## Identifying, among crystals of the WC type, a crystal with a specified shear modulus

Among 13 crystals of the WC type, a crystal is sought with a shear modulus of 186.38 GPa, within a tolerance of 6.00 GPa. The shear modulus of each candidate is calculated in turn with PBEsol, using VASP 6.6.1.

Previous calculations supply the following values of the formation energy for the candidates.

```
candidate,formation energy (eV/atom)
ZrTe,-0.99
MoN,-0.54
MoGe,-0.11
IrRu,-0.03
CuRh,0.11
AuPt,0.05
YNb,0.49
AlAg,-0.08
CuPt,-0.13
NiPd,0.10
CuAg,0.13
AlCu,-0.13
WC,-0.24
```

In earlier results for crystals of the WC type, the formation energy and the shear modulus mostly move in opposite directions, those with a higher formation energy having a lower shear modulus. This serves as a guide to the choice.

For CuPt, the first candidate, the calculation yields 82.59 GPa.

This result is too low, so a crystal with a lower formation energy is taken next: MoN, with a formation energy of -0.54 eV/atom. It gives 186.27 GPa.

The result matches the target of 186.38 GPa, so this crystal is the one sought.